For CaAl2 (cubic Laves), the pressure giving a volume per atom of 20.166 Å³ within 0.030 Å³ is located by calculations with PBEsol+D3 in GPAW 26.7.0. Calculations are available only at the following settings: 0, 0.5, 1 and 2 GPa.

The first run, at 0.5 GPa, gives 20.338 Å³. It is known that pressure lowers the volume per atom. As the value was too high, the search moved to 2 GPa, and the result was 19.870 Å³. A straight line through the last two runs reaches the target at about 1.05 GPa. The nearest available setting is 1 GPa, which gives 20.175 Å³. This lies within the tolerance of the target value, and the search ends here.